Among 14 crystals of three elements, one with a density of states near the Fermi level of 0.78 states/eV per atom within 0.02 states/eV per atom is the goal. We compute the density of states near the Fermi level candidate by candidate with revPBE in the unnamed plane-wave code. The following table gives the known mean atomic mass of all candidates.

```
candidate                  mean atomic mass (u)
NbAl2Ni (I-4m2)                              51
Nb2VSi6 (C222)                               45
TiGaO3 (cubic perovskite)                    33
NbWMo (P3m1)                                124
NbCrC2 (P4/mmm)                              42
NbAlMo (P3m1)                                72
CrMoC2 (P4/mmm)                              43
LaTiO3 (cubic perovskite)                    47
TaCrC2 (P4/mmm)                              64
TiInO3 (cubic perovskite)                    42
Nb2CrSi6 (C222)                              45
FeCoB2 (Pmn2_1)                              34
NbAl2Pt (I-4m2)                              85
NbRuMo (P3m1)                                97
```

Earlier results for crystals of three elements show that those with a higher mean atomic mass mostly have a higher density of states near the Fermi level, and this guides the choice of the next candidate.

For the first candidate, TiGaO3, the calculation gives 0.36 states/eV per atom.

That is too low, so the next candidate has a higher mean atomic mass: NbAlMo, at 72 u. It gives 0.53 states/eV per atom.

Since the value is too low, the search moves to NbAl2Pt, whose mean atomic mass is higher at 85 u. Its result is 0.79 states/eV per atom.

This matches the target of 0.78 states/eV per atom, and the search stops after three runs.